### Minimum direct gap of W2Mo2Se5S3 (P3m1) as a function of biaxial strain in the (0001) plane

Target: a minimum direct gap of 1.14 eV for W2Mo2Se5S3 (P3m1), within 0.02 eV. Setting varied: biaxial strain in the (0001) plane. Method: PBE+D3(BJ) in VASP. Values are available at -1.5, -0.75, 0, +0.75 and +1.5 %. Other settings have no entries.

The first run, at 0 %, gives 1.10 eV. This is too low. One run does not show which way to go, so a second run is made at −1.5 %. It gives 1.29 eV.

The target lies between the results at −1.5 % and 0 %. So the next run is at −0.75 %, between them. It gives 1.19 eV. No setting meets the target. −0.75 % and 0 % are neighbours, and the target of 1.14 eV lies between their results. Neither result is within the tolerance. The closest is 0 %, with 1.10 eV. A straight line between the two results reaches 1.14 eV at about −0.33 %.